Which biaxial strain in the (100) plane gives MgCo2O4 (Pmmn) a mean nearest-neighbour distance of 1.9217 Å, to within 0.0010 Å? This is determined by calculations with PBE in the unnamed code. The choice of setting is restricted to -3.6, -2.4, -1.2 and 0 %.

Starting at 0 % gives 1.9268 Å. The search moves to -2.4 %, because the value is too high and stretching a crystal usually moves its atoms apart. At -2.4 % the result is 1.9141 Å. A straight line through the last two runs reaches the target at about -1.0 %. The nearest available setting is -1.2 %, which gives 1.9214 Å. That meets the target of 1.9217 Å. Search complete.